Screening lanthanum-doped crystals by change in volume per atom

Which of 13 lanthanum-doped crystals has a change in volume per atom of 2.592 %, within 0.200 %? You calculate the change in volume per atom for one candidate at a time with PBEsol in VASP 6.6.1.

The following table shows, for each candidate, the distance to the site's neighbours that earlier calculations report.

```
candidate,crystal structure,defect,mean distance to neighbours (Å)
YAlO3,Imma,"La-doped, cell of 40 atoms",2.42
Sr2TiReO6,Fm-3m,"La-doped, cell of 40 atoms",2.74
BaSr3F8,Pm-3m,"La-doped, cell of 24 atoms",2.48
HfSiC2,R3m,"La-doped, cell of 28 atoms",2.37
Ba2SiO4,Pnma,"La-doped, cell of 28 atoms",2.42
Ba2ZrSnO6,P4/mmm,"La-doped, cell of 40 atoms",2.25
YScGaAu,P-43m,"La-doped, cell of 32 atoms",3.11
HfO2,P4_2/nmc,"La-doped, +0.5% biaxial strain in the (001) plane, cell of 24 atoms",2.37
Sr3AlO4F,I4/mcm,"La-doped, cell of 36 atoms",2.78
YSb,zinc blende,"La-doped, cell of 32 atoms",3.11
Ba2H3NO6,P-62m,"La-doped, cell of 24 atoms",2.71
YB6,Pm-3m,"La-doped, cell of 56 atoms",3.01
BaSrSi4,P2/m,"La-doped, cell of 24 atoms",3.14
```

Among lanthanum-doped crystals, those with a larger distance to the site's neighbours mostly have a smaller change in volume per atom in earlier results, and this guides our choice. The search begins with La-doped Ba2ZrSnO6. The calculation yields a change in volume per atom of 3.632 %. To bring the value down, you take La-doped HfSiC2, with a larger distance to the site's neighbours (2.37 Å), and obtain 2.627 %. That matches the target of 2.592 %, and the search ends after two runs.